Question: which of 15 films with (11-20) faces has a density of states near the Fermi level of 0.64 states/eV per atom, within 0.04 states/eV per atom? The density of states near the Fermi level is calculated with PBE in Quantum ESPRESSO 7.5, one candidate at a time. Earlier calculations give the mean nearest-neighbour distance of each candidate:

```
candidate       crystal structure   film  mean nearest-neighbour distance (Å)
LuSi2(11-20)               P6/mmm  8.2 Å                                 2.54
B4AsPN2(11-20)                R3m  7.4 Å                                 1.65
ZrTaCN(11-20)                P3m1  6.3 Å                                 2.12
MnAlNi(11-20)            P6_3/mmc  8.3 Å                                 2.45
NaTiO2(11-20)                R-3m  6.0 Å                                 2.04
Nb2CO(11-20)                P-6m2  9.0 Å                                 2.18
TaWMo(11-20)                 P3m1  4.5 Å                                 2.59
TiNbCN(11-20)                 R3m  7.7 Å                                 2.07
NbVCN(11-20)                 P3m1  7.3 Å                                 2.02
HfNbC2(11-20)               P-6m2  4.8 Å                                 2.13
Ti2CN(11-20)                 R-3m  9.1 Å                                 2.06
CuRu3(11-20)                P-6m2  8.1 Å                                 2.55
ScVC2(11-20)                 R-3m  6.1 Å                                 1.99
MnCoPb(11-20)            P6_3/mmc  6.7 Å                                 2.64
TaWN2(11-20)                 P3m1  6.1 Å                                 1.98
```

Guide: among films with (11-20) faces, earlier results link a larger mean nearest-neighbour distance with a higher density of states near the Fermi level in most cases.

TaWMo(11-20) is calculated first and gives 1.22 states/eV per atom. The result is above the target. A smaller mean nearest-neighbour distance is needed, so ZrTaCN(11-20) (2.12 Å) comes next and gives 0.48 states/eV per atom. Linear estimate from the last two results: mean nearest-neighbour distance about 2.22 Å. The nearest remaining candidate, Nb2CO(11-20) at 2.18 Å, gives 0.65 states/eV per atom. This is the crystal sought, and the search stops here after three runs.